## Finding the share of Cl replaced by I that gives LiCl (rock salt) a target lattice parameter a

The lattice parameter a of LiCl (rock salt) should come to 5.119 Å, within 0.050 Å. I search over the share of Cl replaced by I, with r2SCAN in VASP. The available settings are 0, 25, 50, 75 and 100 %, and nothing in between.

The first run, at 100 %, gives 6.018 Å. Since the first run sat at an extreme setting and gave too high a value, only one direction is left to search. The next run used 50 %. It gave 5.646 Å.

Right direction, but not far enough. I go on to 25 %. It gives 5.405 Å. Still short of the target. I move further, to 0 %: 5.110 Å. This result is within the tolerance, so no further runs are needed.